The aim is to find the pressure at which the density of MgAlNi6C2 (P4/mmm) reaches 6.824 g/cm³, within 0.030 g/cm³. Calculations with PET-MAD-S 1.6 in UPET are used. Calculations are available only at 0, 5, 10 and 15 GPa.

Starting at 15 GPa, the result is 7.156 g/cm³.
The result so far is too high. The search continues on the side indicated by the fact that pressure raises the density, with 5 GPa giving 6.829 g/cm³.
This lies within the tolerance, and the search is complete.